Locating a target effective hole mass among crystals of space group R-3 that contain oxygen

Calculations with mBJ in VASP 6.6.1, one candidate at a time, are to find which of 8 crystals of space group R-3 that contain oxygen has an effective hole mass of 1.037 mₑ within 0.050 mₑ. Before these calculations, the structures were relaxed with PBE.

Earlier calculations give the minimum direct gap of each candidate, as listed in the table below.

| candidate | minimum direct gap (eV) |
|---|---|
| La2SnPbO6 | 3.8 |
| TaNbH2O6 | 3.5 |
| Li2TaNbO6 | 3.8 |
| Tl6TeO6 | 2.3 |
| TiZnO3 | 4.0 |
| Al2O3 | 7.5 |
| Li16Sb2N8O | 3.7 |
| Tl6SeO6 | 2.2 |

Among crystals of space group R-3 that contain oxygen, a larger minimum direct gap has mostly come with a larger effective hole mass in earlier results, which guides the selection. The first candidate is Al2O3, with an effective hole mass of 2.474 mₑ. Since the result is too high, Li16Sb2N8O is taken next, with its smaller minimum direct gap of 3.7 eV. It gives 1.072 mₑ. The result meets the target of 1.037 mₑ within the tolerance, so this is the crystal sought.